# Debye temperature among crystals of space group C2/c

Calculations with SevenNet-0 in SevenNet are made, one candidate after another, to find which of 11 crystals of space group C2/c reaches a Debye temperature of 431.80 K within 10.00 K.

The mean nearest-neighbour distance of each candidate, known from earlier calculations, is listed in the table below.

```json
[
  {"candidate": "YMn2O4", "mean nearest-neighbour distance (Å)": 2.05},
  {"candidate": "FeSO4F", "mean nearest-neighbour distance (Å)": 1.62},
  {"candidate": "SrZnSi2O6", "mean nearest-neighbour distance (Å)": 1.76},
  {"candidate": "CdSi2SnO6", "mean nearest-neighbour distance (Å)": 1.77},
  {"candidate": "Sr2TeO5", "mean nearest-neighbour distance (Å)": 2.09},
  {"candidate": "Na3ICl2", "mean nearest-neighbour distance (Å)": 2.88},
  {"candidate": "LaScHf2O7", "mean nearest-neighbour distance (Å)": 2.02},
  {"candidate": "KMnS2", "mean nearest-neighbour distance (Å)": 2.46},
  {"candidate": "MgTiO3", "mean nearest-neighbour distance (Å)": 1.87},
  {"candidate": "Na3I2Cl", "mean nearest-neighbour distance (Å)": 3.02},
  {"candidate": "Li6Hf2S7", "mean nearest-neighbour distance (Å)": 2.48}
]
```

The selection is guided by a trend found earlier for crystals of space group C2/c: those with a larger mean nearest-neighbour distance tend to have a lower Debye temperature. Starting with Li6Hf2S7, one obtains a Debye temperature of 321.76 K. Since the value is too low, Sr2TeO5 is calculated next, its mean nearest-neighbour distance (2.09 Å) being smaller. The result is 397.66 K. According to a linear estimate, a mean nearest-neighbour distance of approximately 1.91 Å should meet the target. The nearest of the remaining crystals is MgTiO3, whose mean nearest-neighbour distance is 1.87 Å, and the calculation gives 556.95 K. The last two results, joined by a straight line, suggest a mean nearest-neighbour distance of about 2.04 Å. Among the candidates not yet calculated, YMn2O4 (2.05 Å) is closest. It gives 425.73 K. This crystal is the one sought, and the search concludes after four runs.